The question is which of 13 crystals of space group Pmm2 reaches a formation energy of −3.34 eV/atom within 0.10 eV/atom. Each candidate gets its own PBEsol calculation in SIESTA 5.4.2.

The mean atomic mass is already known for every candidate and is listed below.

```
candidate   mean atomic mass (u)
SrZr2SnO6                   48.5
TaV3N4                      48.7
Ag3Au3Bi2                  166.6
RbLaAl2Ge2                  70.6
Zr2HfGeS8                   57.5
CsLaAl2Ge2                  78.5
Zn3Pt3As2                  116.4
CdHgTeS                    118.2
KLaAl2Ge2                   62.9
TiNbSiGe                    60.4
HfTa3Si4                   104.2
Sr2ZrTiO6                   41.0
MgCdHg2Se4                 106.7
```

Earlier results for crystals of space group Pmm2 show that those with a higher mean atomic mass mostly have a higher formation energy. I use this to guide the choice.

My first calculation is for KLaAl2Ge2. The result is −0.35 eV/atom. Too high, so I move to a lower mean atomic mass and pick Sr2ZrTiO6 (41.0 u). The result is −3.39 eV/atom. Sr2ZrTiO6 meets the target with −3.39 eV/atom, after two runs.